Finding the pressure that gives Mg2ZnCdO4 (R-3m) a chosen mean nearest-neighbour distance

For Mg2ZnCdO4 (R-3m), the question is which pressure brings the mean nearest-neighbour distance to 2.0927 Å within 0.0030 Å. Calculations with LDA in SIESTA were used to find out. In practice, runs were possible at the following settings and no others: 0, 5, 10 and 15 GPa.

At 0 GPa, the first calculation gives 2.1281 Å. It is known that pressure usually brings the atoms closer together. As the result up to this point was too high, this pointed towards 5 GPa, which gave 2.1085 Å. A straight line through the last two runs reaches the target at about 9.0 GPa. The nearest available setting is 10 GPa, which gives 2.0911 Å. This lies close enough to the target of 2.0927 Å, and the search was therefore stopped after three runs.